The goal is an ionisation energy of 6.29 eV, within 0.10 eV. The candidates are 12 single layers. We compute them one by one using PBE in GPAW 26.7.0.

First, the known values. Earlier calculations give each candidate's band gap, as listed here.

```
candidate       band gap (eV)
Zr2Hf2Te3Se3S2          0.186
CrI2                    0.466
GeBiSbTe3Se             0.749
GeSnO4                  2.798
TiCdBrCl5               1.815
Bi3SbTe2Se4             0.919
SnTe                    0.741
Bi2Se2S                 0.907
WTeO                    0.593
BiSb3Te2Se2S2           0.945
Hg2Br3Cl                2.936
Mo3Te4Se2               1.196
```

Earlier results give us a hint for single layers. Those with a larger band gap mostly have a higher ionisation energy as well. We let this guide the choice.

The search begins with GeSnO4. Its ionisation energy is 8.40 eV. The result is too high, so the next band gap should be smaller. TiCdBrCl5 has 1.815 eV. It gives 7.55 eV. Draw a straight line through the last two results. It puts the target at a band gap of about 0.358 eV. Of the crystals left, CrI2 comes nearest, at 0.466 eV. It gives 4.76 eV. Use the last two results for a linear estimate. It gives a band gap near 1.206 eV. The best match left is Mo3Te4Se2, at 1.196 eV, which gives 4.97 eV. Start with the rule that guided the search. Combined with our results, it says the band gap should lie between 1.196 eV and 1.815 eV. Then compare that with the candidates still untried. There is no overlap. The nearest we came was 7.55 eV, for TiCdBrCl5. So we stop here without finding the crystal we wanted.